### The pressure at which In2Ag (I4/mcm) reaches the wanted Drude plasma energy

To find the pressure at which In2Ag (I4/mcm) has a Drude plasma energy of 8.42 eV (within 0.01 eV), I did a series of PBEsol runs with VASP. The calculations can only be run at 0, 1, 2 and 4 GPa.

I started at 2 GPa, which gave 8.30 eV. That is below the target. To see which way the value moves, a second run was needed, and at 1 GPa it gave 8.23 eV. Going by a straight line through the two most recent runs, the target should lie near 3.7 GPa. I used the nearest available setting, 4 GPa, which gave 8.42 eV. That falls within the tolerance, so no further runs were needed.